The question is this. At what biaxial strain in the (001) plane does the strain normal to the plane of Si2SnO6 (C222) reach -3.191 %, within 0.300 %? We answer it with PBEsol calculations in VASP. We can only run the calculations at -2.4, -1.2, +1.2 and +2.4 %.

At -2.4 %, the starting point, the value is 3.115 %.

The current value is too high. It is known that a crystal that is stretched in a plane usually gets thinner across it. This points towards -1.2 %, which gives 1.573 %.

A straight line through the last two runs reaches the target at about +2.5 %. The nearest setting available is +2.4 %. It gives -3.309 %.

That lies within the tolerance. The search is complete after three runs.